For H6C14SN2OF2 (P-1), we look for the pressure at which the volume per atom equals 9.41 Å³ within a tolerance of 0.10 Å³. The answer is found by running PET-MAD-S 1.6+D3(BJ) calculations in UPET 0.3.1 at several settings. The settings available for runs are 0, 1, 2, 3 and 4 GPa, and each run uses exactly one of them.

At 3 GPa, the starting point, the calculation yields 9.66 Å³. The value so far was too high, and since pressure lowers the volume per atom, the search moved to 4 GPa, which gave 9.38 Å³. As this lies within the tolerance of the target, the search ended at this point. An interpolation between the runs places the setting for exactly 9.41 Å³ at about 3.89 GPa.